Search over biaxial strain in the (0001) plane for a target minimum direct gap in ScInCu2O4 (P-3m1)

Task: find the biaxial strain in the (0001) plane at which the minimum direct gap of ScInCu2O4 (P-3m1) reaches 0.986 eV, within 0.006 eV. Calculations use PBEsol in the unnamed plane-wave code. The available settings are limited to -1, 0, +1 and +2 %, and no runs are possible in between.

The first run, at +1 %, gives 1.030 eV. Since the value is too high and one run does not show the trend, the next run is at 0 %. Result: 1.068 eV. Fitting a straight line to the last two results puts the target near +2.2 %. A run at +2 %, the nearest available setting, yields 0.985 eV. This agrees with the target within tolerance, which ends the search.